The question considered is which pressure brings the mean nearest-neighbour distance of WSi2 (I4/mmm) to 2.617 Å, with a tolerance of 0.002 Å. It is answered by CHGNet 0.3.0 calculations in the chgnet package. The search is restricted to the computed settings, namely 0, 1.5, 3, 4.5 and 6 GPa.

The first run, at 0 GPa, gives 2.625 Å. As pressure usually brings the atoms closer together, and the value obtained so far was too high, the search continued with 3 GPa. The result was 2.611 Å. A straight line through the last two runs reaches the target at about 1.7 GPa. The nearest available setting is 1.5 GPa, which gives 2.616 Å. As the result falls within the tolerance, the search is complete.